# NaCuSe (P4/nmm): adjusting strain along [110] under uniaxial stress to reach a chosen volume per atom

At which strain along [110] under uniaxial stress does the volume per atom of NaCuSe (P4/nmm) come to 19.17 Å³, within 0.01 Å³? We answer this with CHGNet 0.3.0 runs in the chgnet package. The setup allows runs at -1, 0, +1 and +2 % and at no other settings.

The run at +2 % gives 19.26 Å³.
We know that stretching a crystal usually gives it more volume. With the value too high, the next setting is +1 %, and it returns 19.21 Å³.
A straight line through the last two runs reaches the target at about +0.2 %. The nearest available setting is 0 %, and it gives 19.17 Å³.
The run at 0 % gives 19.17 Å³, which meets the target of 19.17 Å³. The search takes three runs.